The search covers 13 crystals that contain lead, with the goal of a band gap of 3.604 eV within 0.100 eV. One candidate at a time is calculated with HSE06, run in the unnamed code. Earlier calculations provide the formation energy for every candidate. These values are collected in the following table.

```
candidate  structure  formation energy (eV/atom)
Cd5PbS6         C2/m                      -0.634
SrPb3O4         I4mm                      -1.407
Pb2TeS          Pmmm                      -0.477
ScTaPb2O6      Fm-3m                      -2.398
SrCu4PbO4      I-4m2                      -1.035
CaPb2           Pnma                      -0.371
Ti3Pb2O8        C2/m                      -2.570
CdPb5S6         C2/m                      -0.572
Ti2Pb2O5      P4/mmm                      -2.069
SnPb3Te4        C2/m                      -0.418
ZrPb2           Cmcm                      -0.140
Hg3PbS4        P-43m                      -0.252
In3Ru2Pb        Fmmm                      -0.034
```

The search is guided by a trend seen in earlier results for crystals that contain lead, where a higher formation energy mostly comes with a smaller band gap. The search starts with Cd5PbS6. Its calculated band gap is 1.230 eV. As the result falls short of the target, we turn to a crystal with a lower formation energy, namely ScTaPb2O6 (-2.398 eV/atom), which yields 3.650 eV. The result falls within the tolerance, so this crystal is the one sought, found after two runs.